Question: at which biaxial strain in the (100) plane does the mean nearest-neighbour distance of Ti2NbRu4Mo (Pmmm) reach 2.627 Å, within 0.001 Å? Answered with r2SCAN calculations in the unnamed plane-wave code. Calculations can be done at -3.6, -2.4, -1.2 and 0 % only.

Run 1 at -1.2 % yields 2.635 Å. So far the result is too high. Because stretching a crystal usually moves its atoms apart, the search moves to -2.4 %. The result there is 2.627 Å. This is within the tolerance, so the search ends.